## Finding the strain along [001] under uniaxial stress at which GeSn5N8 (F-43m) reaches a target density

The task is to find the strain along [001] under uniaxial stress at which GeSn5N8 (F-43m) has a density of 6.98 g/cm³, to within 0.01 g/cm³. Calculations with PET-OMat-S, performed in UPET, provide the answer. Calculations can be carried out only at the following settings: -3, -1.5, 0, +1.5 and +3 %.

The first run, at +1.5 %, gives 7.03 g/cm³. It is known that stretching a crystal usually lowers its density. With the present value too high, the search therefore continues with +3 %, and the result is 6.98 g/cm³. The result falls within the tolerance, and the search stops after two runs.